The search covers 12 films that contain tellurium for an ionisation energy of 5.77 eV ± 0.04 eV. Each candidate is calculated separately with PBEsol in Quantum ESPRESSO.

For each candidate, the band gap is available from earlier calculations. The values are as follows.

| candidate | crystal structure | film | band gap (eV) |
|---|---|---|---|
| CdTe(110) | zinc blende | 6.9 Å | 1.488 |
| Zn5TeSeS3(100) | Imm2 | 3.9 Å | 1.783 |
| PdPtTe4(001) | P2_1/c | 6.6 Å | 0.236 |
| TeO2(010) | P2_12_12_1 | 7.4 Å | 3.071 |
| MgZn2Te2Se(010) | Imm2 | 6.4 Å | 1.429 |
| YTeF(11-20) | R-3m | 4.1 Å | 1.881 |
| Ga2Cu2Te3S(110) | – | 8 Å, S at the surface | 0.956 |
| ScZn2Te3H(11-20) | P-6m2 | 9.7 Å | 0.486 |
| LaTeF(100) | P4/nmm | 8.5 Å | 1.435 |
| Be2Cd3TeS4(100) | I-4m2 | 3.9 Å | 1.287 |
| MgZnCd3Te5(11-20) | R3m | 6.8 Å | 1.695 |
| ZnSnTeC(11-20) | R3m | 3.8 Å | 0.709 |

The choice is guided by earlier results for films that contain tellurium: where the band gap is larger, the ionisation energy is mostly higher as well.

1. The search starts with PdPtTe4(001): ionisation energy is 4.86 eV.
2. The value is too low. YTeF(11-20), whose band gap is larger at 1.881 eV, gives 5.72 eV.
3. The result is below target. Next is TeO2(010), with a larger band gap of 3.071 eV, giving 5.75 eV.

The target is met within the tolerance, and this crystal ends the search.